The task: find the biaxial strain in the (001) plane at which MnFe (P4/nmm) has a Fermi velocity of 1.81 ×10⁵ m/s, give or take 0.02 ×10⁵ m/s. Each trial is a PBEsol calculation run in VASP 6.6.1. Only the settings -1.5, 0, +0.75 and +1.5 % are open to us, so we work with these.

At 0 %, the first calculation gives 1.98 ×10⁵ m/s. That is too high. From one run we cannot tell which way to go, so we try −1.5 % next. It gives 2.22 ×10⁵ m/s. Using a linear estimate through the last two points gives about +1.06 %. The nearest setting is +0.75 %, and there the value is 1.88 ×10⁵ m/s. Drawing a straight line through the last two points, we expect the target near +1.21 %. We run the closest setting, +1.5 %, and get 1.81 ×10⁵ m/s. This meets the target of 1.81 ×10⁵ m/s within the tolerance, which took four runs in all.